Among 9 crystals that contain aluminium, we look for one with an effective hole mass of 0.28 mₑ within 0.03 mₑ. PW91 calculations in FLEUR MaX-R8.1 handle one candidate after the other. A prior relaxation with PBEsol provides the crystal structures for these calculations. Earlier calculations supply these values of the band gap for the candidates:

```
candidate,structure,band gap (eV)
AlBiO3,R3c,2.9
InAlN2,P3m1,1.0
YScAl2O6,Fm-3m,1.8
AlP,zinc blende,1.6
GaAlN2,P-4m2,2.9
LaLuAl2O6,R32,4.9
YAlO3,Imma,4.4
YAlN2,P4/mmm,0.5
LaYAl2O6,Fm-3m,3.2
```

This trend holds for crystals that contain aluminium in earlier results: as the band gap gets larger, the effective hole mass mostly gets larger. It guides which candidate comes next. YAlO3 comes first and gives an effective hole mass of 1.01 mₑ. To bring the value down, the next candidate is YScAl2O6, with a smaller band gap of 1.8 eV. It gives 0.68 mₑ. The result exceeds the target. We pick YAlN2, with a smaller band gap of 0.5 eV, and obtain 0.24 mₑ. A linear estimate through the last two results gives a band gap of about 0.6 eV for the target. InAlN2, at 1.0 eV, comes closest among those left and yields 0.42 mₑ. After four runs, the search stops with no crystal found. The results and the search rule place the band gap of the wanted crystal between 0.5 eV and 1.0 eV. No untried candidate lies in this interval. The nearest value comes from YAlN2, with 0.24 mₑ.